# Finding the thickness of a film with (100) faces at which GaAlN2 (Pmn2_1) reaches a target mean nearest-neighbour distance

At which thickness of a film with (100) faces does GaAlN2 (Pmn2_1) attain a mean nearest-neighbour distance of 1.8556 Å within 0.0010 Å? I address this question with MACE-MPA-0 in MACE 0.3.16. The settings available to me were 4.7, 6.3, 7.9 and 9.4 Å, and I have no results in between.

My first run, at 7.9 Å, gives 1.8732 Å. The value lies above the target. With only one point I cannot tell the direction, so I try 4.7 Å next and obtain 1.8501 Å.

The runs at 4.7 Å and 7.9 Å enclose the target. A run at 6.3 Å in between yields 1.8554 Å. This is close enough to 1.8556 Å to meet the tolerance, and I stopped there.